## A search among crystals of three elements for a given Debye temperature

The question here is which of 9 crystals of three elements has a Debye temperature of 307 K, within 30 K. The Debye temperature is calculated one candidate at a time with PET-OMAD-S in UPET 0.3.1. The mean atomic mass of each candidate is already known and is listed in the following table.

| candidate | structure | mean atomic mass (u) |
|---|---|---|
| SrRh2P2 | I4/mmm | 71.08 |
| Al4InP5 | R3m | 37.76 |
| Cs4SnTe4 | P-43m | 128.97 |
| Al4PN3 | Pm-3m | 22.62 |
| B4P3N | Cm | 18.77 |
| Mg3SbAs | C2/m | 53.92 |
| ZnHgSe2 | Pmn2_1 | 105.98 |
| TiAlNi2 | Heusler | 48.06 |
| ZrTaGe2 | Pmmm | 104.36 |

Since earlier results for crystals of three elements show that a higher mean atomic mass mostly goes with a lower Debye temperature, the mean atomic mass serves as a guide in this search. A first calculation, for Cs4SnTe4, yields 94 K. This is too low, so a crystal with a lower mean atomic mass is next: ZnHgSe2, whose mean atomic mass is 105.98 u. It gives 191 K. Following a straight line through the last two results, the target should lie near a mean atomic mass of 78.49 u. The closest remaining candidate, SrRh2P2 at 71.08 u, gives 300 K. This crystal therefore meets the requirement, which completes the search.